The biaxial strain in the (11-20) plane that gives CdSnO3 (R-3) a chosen mean nearest-neighbour distance

The mean nearest-neighbour distance of CdSnO3 (R-3) should come to 2.1046 Å, within 0.0004 Å. The biaxial strain in the (11-20) plane that achieves this is sought with PBEsol in VASP. Runs are possible only at 0, +1.5, +3 and +4.5 %.

A first calculation at 0 % returns 2.0946 Å. So far the result is too low, and stretching a crystal usually moves its atoms apart. That points to +3 %, which gives 2.1033 Å. The last step went the right way but not far enough. Next comes +4.5 %, further on. It gives 2.1044 Å. Close enough to 2.1046 Å. The search stops after three runs.

Every run mentioned so far is collected in the following table, first to last.

| strain (%) | mean nearest-neighbour distance (Å) |
|---|---|
| 0 | 2.0946 |
| 3 | 2.1033 |
| 4.5 | 2.1044 |